### GaCuTeO (P3m1): lattice parameter c against pressure

For GaCuTeO (P3m1), the lattice parameter c is to be brought to 6.53 Å within 0.01 Å by choosing the pressure. Runs use PBEsol in VASP. The available settings are 0, 1.5, 3 and 4.5 GPa, and no others.

At 0 GPa, the first calculation gives 6.61 Å.
1.5 GPa is tried next because the value so far is too high and pressure usually shortens the lattice parameters. The result is 6.56 Å.
On a linear estimate the target lies at about 2.4 GPa. The nearest setting that can be used is 3 GPa. It gives 6.52 Å.
This lies close enough to the target of 6.53 Å, and the search stops after three runs.

For reference, the runs above in the order they were made.

```
pressure (GPa)	c (Å)
0	6.61
1.5	6.56
3	6.52
```